The biaxial strain in the (0001) plane is varied until the density of TaWTe2Se2 (P3m1), calculated with PBE+D3(BJ) in GPAW 26.7.0, lies within 0.02 g/cm³ of 9.46 g/cm³. The choice is limited to -1.5, -0.75, 0, +0.75 and +1.5 %, since runs are possible only there.

A first run at 0 % yields 9.57 g/cm³.

+1.5 % comes next and gives 9.37 g/cm³. It was chosen because the value so far is too high and stretching a crystal usually lowers its density.

The last two runs, joined by a straight line, point to about +0.82 %. At +0.75 %, the nearest available setting, the value is 9.47 g/cm³.

This meets the target of 9.46 g/cm³ within the tolerance after three runs.